The question is which of 11 films that contain selenium has an ionisation energy of 5.715 eV within 0.040 eV. To answer it, we calculate the ionisation energy with PBE in GPAW 26.7.0, taking the candidates one by one. All crystal structures had first been relaxed with PBEsol, and the calculations were then carried out on those structures. The table below gives the band gap of every candidate, taken from earlier calculations.

| candidate | crystal structure | film | band gap (eV) |
|---|---|---|---|
| GeSe2(110) | I-42d | 8.2 Å | 1.438 |
| GaCuSe2(110) | I-42d | 4.0 Å | 1.891 |
| ZnCdTeSe(11-20) | P3m1 | 4.3 Å | 2.631 |
| Hg5Te3Se2(110) | – | 12 Å, Se at the surface | 0.294 |
| Zn3W3Se4O8(001) | – | 7 Å, Se at the surface | 0.339 |
| Ge2SnTe2Se(11-20) | P3m1 | 6.3 Å | 0.499 |
| ZnHgSeS(11-20) | P3m1 | 4.0 Å | 2.305 |
| Zn2TeSe(11-20) | P3m1 | 8.3 Å | 1.992 |
| MgCdSeS(11-20) | P3m1 | 6.3 Å | 2.473 |
| Mg2Zn2Se3O(11-20) | – | 8 Å, O at the surface | 2.257 |
| In2Se3(110) | Imm2 | 7.7 Å | 1.533 |

For films that contain selenium, earlier results suggest that the band gap and the ionisation energy tend to rise together: a larger band gap mostly comes with a higher ionisation energy. This helps us choose among the candidates.

For the first candidate, Hg5Te3Se2(110), the ionisation energy comes to 5.028 eV. To raise the result, a candidate with a larger band gap is selected: In2Se3(110) (1.533 eV), giving 5.654 eV. Since the value is too low, the search turns to a larger band gap, choosing GaCuSe2(110) (1.891 eV). It gives 5.316 eV. The result for GaCuSe2(110) moved away from the target, against the rule of thumb, so the band gap is evidently not all that counts. We nevertheless continue the search. As the last result is too low, we pick ZnCdTeSe(11-20), whose band gap of 2.631 eV is larger, and find 5.678 eV. This crystal thus meets the target of 5.715 eV within the tolerance, and the search is complete after four runs.